We search for the strain along [0001] under uniaxial stress that gives ScAlO3 (R32) a density of 3.94 g/cm³ within 0.01 g/cm³. The density is calculated with PBEsol in VASP. Only the settings -2, -1, 0, +1 and +2 % are available for calculation.

At 0 %, the first run yields 3.96 g/cm³.
The search has so far given a value that is too high. We used the fact that stretching a crystal usually lowers its density to choose the next setting. That setting is +2 %. The result is 3.92 g/cm³.
The last two runs, joined by a straight line, point to about +1.0 %. The closest available setting, +1 %, gives 3.94 g/cm³.
The target is met within the tolerance. The search ends with this run.